The task is to find the strain along [1-100] under uniaxial stress that brings the minimum direct gap of MoTe2 (P6_3/mmc) to 0.96 eV, within 0.01 eV, using vdW-DF-cx in SIESTA 5.4.2. The runs available to us cover 0, +1.2, +2.4 and +3.6 %, and nothing in between.

Starting with +3.6 %, the result is 0.90 eV. Look at where we started: an end of the range, and the value was already too low. Only one direction is left, so we go to +1.2 %, which gives 0.96 eV. Here the result is inside the tolerance, and the search is done after two runs.